The aim was a minimum optical phonon frequency of 39.86 cm⁻¹ for ZrHfO4 (P-4m2), within 2.00 cm⁻¹, by varying the biaxial strain in the (001) plane. Calculations used MACE-MPA-0 in MACE 0.3.16. Only -1.5, -1, -0.5 and 0 % are available as settings for the runs.

The first run, at −1 %, gives 63.64 cm⁻¹.

The value exceeds the target. A second run at 0 % gives 38.66 cm⁻¹.

This lies within the tolerance, which ends the search after two runs.